Which share of P replaced by Sb brings the lattice parameter c of ZnSnP2 (I-42d) to 12.651 Å within 0.070 Å? Runs with r2SCAN in the unnamed plane-wave code answer this. The search is limited to 0, 25, 50, 75 and 100 %. Runs at other settings are not possible.

First run: 0 %, giving 11.326 Å. After a first run at the end of the range that came out too low, only one direction is left. 50 % gives 11.909 Å. Still short of the target. We go on to 75 %, which gives 12.301 Å. A straight line through the last two runs reaches the target near 97 %. The closest available setting is 100 %, which gives 12.674 Å. The value is close enough. The search ends after four runs.